Screening crystals that contain lithium for a target formation energy

Task: find which of 15 crystals that contain lithium has a formation energy of −2.496 eV/atom, within 0.100 eV/atom. The formation energy is calculated for one candidate at a time with PBEsol in SIESTA. From earlier calculations, the candidates have the following values of mean nearest-neighbour distance:

| candidate | structure | mean nearest-neighbour distance (Å) |
|---|---|---|
| Li4CdP2 | R-3m | 2.4871 |
| LiMg2In2Ni3 | P-4m2 | 2.6646 |
| LiAg3 | P6_3/mmc | 2.8143 |
| Li16Ta2N8O | R-3 | 2.0091 |
| Li4InAg3S4 | P-43m | 2.5848 |
| LiYO2 | I4_1/amd | 2.2318 |
| LiAlO2 | R3m | 1.7759 |
| LiZnSb | P4/nmm | 2.7809 |
| SrLiN | P4_2/mmc | 2.1763 |
| Li3Pb | Fm-3m | 2.8760 |
| LiPt5 | P6/mmm | 2.6952 |
| Li5In3O4 | Pm | 1.9261 |
| Li2CdSb | Heusler | 2.9006 |
| LiPbBr3 | cubic perovskite | 3.1675 |
| K2LiAs | P6_3/mmc | 3.0986 |

Earlier results for crystals that contain lithium indicate that those with a larger mean nearest-neighbour distance mostly have a higher formation energy, and the search uses this.

First, SrLiN is calculated. Its formation energy is −0.786 eV/atom. To lower the result, LiAlO2 is tried, with a smaller mean nearest-neighbour distance of 1.7759 Å. It gives −2.537 eV/atom. This crystal is the one sought, and the search ends.